For InSbTe2Se (single layer), the question is which biaxial strain in its plane yields a mean nearest-neighbour distance of 2.9548 Å, within 0.0030 Å. The answer is sought through PBE calculations performed with VASP. The admissible settings are limited to 0, +1.5, +3 and +6 %.

The run at +6 % returns 2.9827 Å. At this stage the result is too high. It is known that stretching a crystal usually moves its atoms apart. The search therefore moves to +3 %, where the value is 2.9532 Å.

The target is thereby reached within the tolerance, which ends the search after a total of two runs. An interpolation between the runs places the exact value of 2.9548 Å at approximately +3.16 %.